Out of 14 crystals that contain cadmium, which one has a minimum direct gap of 1.40 eV, to within 0.10 eV? I calculated the candidates one by one with G0W0@PBE in VASP 6.6.1. The atomic positions and cell shapes were taken from a prior PBE relaxation. Each candidate's mean atomic mass is known beforehand and shown below.

| candidate | mean atomic mass (u) |
|---|---|
| Zn2CdTe3 (P3m1) | 104 |
| BeCd2SeS2 (P3m1) | 63 |
| MgZnCdS3 (P3m1) | 50 |
| CdPbSe2 (P3m1) | 119 |
| ZnCdSe2 (P-4m2) | 84 |
| BeCdHgTe3 (P3m1) | 117 |
| Zn3CdO4 (Cm) | 47 |
| RbCdCl3 (cubic perovskite) | 61 |
| Mg2ZnCdO4 (P3m1) | 36 |
| CdHSeCl (P6_3mc) | 57 |
| LiCdF3 (cubic perovskite) | 35 |
| Cd2SeS (P-4m2) | 84 |
| CdHF (half-Heusler) | 44 |
| MgCdTeS (P3m1) | 74 |

Earlier results show that, for crystals that contain cadmium, those with a higher mean atomic mass mostly have a smaller minimum direct gap. The choice of candidates follows this.

1. I started with CdHSeCl, whose minimum direct gap comes out as 3.05 eV.
2. That is too high, so the next candidate should have a higher mean atomic mass: ZnCdSe2, with 84 u. It gives 1.39 eV.

That is within tolerance, so this crystal is the answer to the search.